A transverse speed of sound of 4.24 km/s, within 0.10 km/s, is to be found among 14 crystals that contain gallium. Calculations with PBEsol in VASP 6.6.1 are carried out for one candidate at a time.

Values of the mean atomic mass, known beforehand for every candidate, are collected in the following table.

| candidate | mean atomic mass (u) |
|---|---|
| VGaO4 (Cmcm) | 30.8 |
| ScGaAg2S4 (I-42m) | 57.3 |
| Al2GaInN4 (P-42m) | 36.8 |
| Sc3GaN4 (Cmmm) | 32.6 |
| Al4GaSb5 (I-4) | 78.6 |
| GaInCu2Se4 (I-4) | 78.4 |
| AlGaCu (half-Heusler) | 53.4 |
| Mg2Al3GaO8 (R-3m) | 23.4 |
| Ga5AsP4 (I-4) | 54.7 |
| AlGaPN (Pmn2_1) | 35.4 |
| AlGaIn3P5 (R3m) | 59.6 |
| GaCu6Sb (Pmm2) | 71.6 |
| Al2GaIn3P6 (P3m1) | 54.5 |
| GaN (zinc blende) | 41.9 |

The selection makes use of the observation, from earlier results for crystals that contain gallium, that a higher mean atomic mass is mostly accompanied by a lower transverse speed of sound.

1. The search begins with GaCu6Sb, and its transverse speed of sound is found to be 2.28 km/s.
2. The value is too low. The next candidate is therefore Al2GaInN4, whose mean atomic mass is lower, at 36.8 u, and for which 4.24 km/s is obtained.

This crystal meets the target of 4.24 km/s within the tolerance and is thus the one that was sought. The search required two runs.